## The biaxial strain in the (001) plane at which MgO (rock salt) reaches a target volume per atom

We ask at which biaxial strain in the (001) plane the volume per atom of MgO (rock salt) reaches 9.48 Å³ within 0.02 Å³, and answer this with PBE+D2 calculations in Quantum ESPRESSO. We compute this quantity only at -1.6, -0.8, 0, +0.8 and +1.6 %.

At 0 %, the calculation yields 9.27 Å³.

With the current value too low, we turn to +1.6 %, because stretching a crystal usually gives it more volume. This run yields 9.48 Å³.

With this value inside the tolerance around the target of 9.48 Å³, the search concludes.